Using VASP 6.6.1 with PBE+D3(BJ), a series of runs is made to locate the biaxial strain in the (001) plane at which the density of SrZrC2I2 (Cm) matches 5.11 g/cm³ to within 0.01 g/cm³. The available runs are restricted to 0, +0.8, +1.6 and +2.4 %.

Run one is made at 0 % and gives 5.22 g/cm³. The value so far is too high. Since stretching a crystal usually lowers its density, the next setting lies on the side this indicates, and +1.6 % gives 5.10 g/cm³. This is within tolerance of the target, so the search ends here. By interpolation between the calculated points, the value would equal 5.11 g/cm³ at roughly +1.467 %.